The biaxial strain in the (001) plane needed for a given volume per atom of Li2Si2O5 (Ccc2)

The aim is to find the biaxial strain in the (001) plane that brings the volume per atom of Li2Si2O5 (Ccc2) to 11.408 Å³, to within 0.020 Å³. Each run is a calculation with PET-MAD-S 1.6 in UPET. Calculations are available only at 0, +1, +2 and +3 %.

The first run, at 0 %, gives 11.250 Å³. So far the value is too low. It is known that stretching a crystal usually gives it more volume, and this points to +1 % as the next setting. The calculation there gives 11.406 Å³. The target is reached within the tolerance, and the search finishes here.